**Determination of the biaxial strain in the (001) plane at which TaO2F (P4_2/mmc) attains a specified band gap**

Calculations with SCAN in VASP are carried out at several values of the biaxial strain in the (001) plane until the band gap of TaO2F (P4_2/mmc) lies within 0.01 eV of 2.44 eV. The crystal structures had previously been relaxed with PBE. Results can be obtained at -3, -1.5, 0, +1.5 and +3 % and at no other setting.

The initial run is made at +3 % and gives 2.23 eV. The search began at the end of the range. That first value was too low. So the remaining settings all lie on one side. Next comes 0 %, which gives 2.38 eV.

A straight line through the last two runs reaches the target at about -1.2 %. The nearest available setting, -1.5 %, gives 2.45 eV. That result lies within the tolerance, and the search is complete.